Finding the thickness of a film with (001) faces that gives W (bcc) a chosen mean nearest-neighbour distance

Problem: find the thickness of a film with (001) faces for which the calculated mean nearest-neighbour distance of W (bcc) lies within 0.003 Å of 2.727 Å. Method: spline MEAM, in LAMMPS. Only the following settings are available for runs: 4.8, 9.6, 14.3 and 19.1 Å.

The first run, at 14.3 Å, gives 2.714 Å. The first value lies below the target. To learn which way to move, we add a run at 9.6 Å, giving 2.690 Å. Since the value moved the wrong way, the next setting is 19.1 Å, on the other side. The result is 2.725 Å. We have reached the target of 2.727 Å within the tolerance, which ends the search.